The aim here is to find the share of N replaced by C that gives TiNbN2 (P4/mmm) a density of 6.86 g/cm³, within 0.03 g/cm³. I ran the calculations with r2SCAN in VASP. The available settings are 0, 25, 50, 75 and 100 %. No runs are possible between or beyond these values.

The search began at 50 %, with a result of 6.60 g/cm³.

The value is too low, and one run alone does not show the direction. A second run at 0 % gave 6.88 g/cm³.

Since this lies within the tolerance, no further runs were needed. The search took two runs in total.

Exactly 6.86 g/cm³ would be reached at about 3.6 %, by interpolation between the runs.